**Selecting from crystals of space group P-3m1 by effective electron mass**

Among 9 crystals of space group P-3m1, one with an effective electron mass of 0.17 mₑ (tolerance 0.01 mₑ) is sought. The effective electron mass is calculated candidate by candidate using AM05 in VASP 6.6.1. The crystal structures were relaxed beforehand with PBE.

Previously calculated values of the band gap are as follows for each candidate.

```
candidate	band gap (eV)
Ba2MgBr6	2.69
ZrGe3Sn2O9	2.02
Ba2MgF6	5.23
LuYAl2O6	3.45
Ba2SrSn3O9	0.59
Sr3ZrSn2O9	2.79
BaSr2Sn3O9	0.79
Zr2HfO6	3.33
Ba2MgCl6	3.71
```

The choice is guided by earlier results for crystals of space group P-3m1: in these, the effective electron mass is mostly larger where the band gap is larger.

The search starts with Ba2MgBr6, which gives 0.43 mₑ. As the result is too high, the search moves to a smaller band gap, choosing BaSr2Sn3O9 (0.79 eV). This gives 0.17 mₑ. The search is complete after two runs, as this is the crystal sought.